This section searches for the biaxial strain in the (0001) plane that gives BN (P6_3/mmc) a band gap of 3.860 eV, within 0.020 eV, using rev-vdW-DF2 in VASP 6.6.1. Only the settings -4.5, -3, -1.5 and 0 % can be used for runs.

We start at 0 % and obtain 3.487 eV. With the first result too low and the first setting already at the edge of the range, there is only one direction left to search. Running -1.5 % next gives 3.608 eV.

Drawing a straight line through the last two results, we expect the target near -4.6 %. We run the closest available setting, -4.5 %, and get 3.849 eV. The result is within the tolerance, which ends the search.